**Finding a crystal with a chosen elastic constant C44 among crystals that contain carbon**

Which of 10 crystals that contain carbon has an elastic constant C44 of 79 GPa, within 4 GPa? We calculate the elastic constant C44 one candidate at a time with SevenNet-l3i5 in SevenNet. The formation energy of each candidate is known from earlier calculations and is listed in the following table.

| candidate | structure | formation energy (eV/atom) |
|---|---|---|
| Au2C3I | R-3m | 1.7002 |
| Hf3TiC4 | R-3m | −0.9546 |
| TaVMoC3 | P3m1 | −0.3262 |
| Nb3VCN3 | P3m1 | −0.7894 |
| SiCO4 | I4_1md | −1.8199 |
| NbVC | P3m1 | −0.4099 |
| Si7Ge4PbC4 | P3m1 | 0.3868 |
| NbSi7C8 | P3m1 | −0.1789 |
| TaNb2C3 | I4/mmm | −0.5638 |
| HfW2C3 | P-3m1 | −0.2734 |

Among crystals that contain carbon, a higher formation energy has mostly gone with a lower elastic constant C44 in earlier results, which helped direct the search.

The search starts with NbSi7C8, for which the elastic constant C44 is 72 GPa.

Since the result lies below the target, we turn to a crystal with a lower formation energy, namely TaVMoC3 (−0.3262 eV/atom), which yields 141 GPa.

The result is above the target, so HfW2C3, with a higher formation energy of −0.2734 eV/atom, is calculated next and gives 88 GPa.

The guiding rule, applied to the results gathered so far, narrows the formation energy of the wanted crystal to the range from −0.2734 eV/atom to −0.1789 eV/atom. None of the candidates left to try falls within it, so the screening stops short of its aim, the nearest value being the 72 GPa found for NbSi7C8.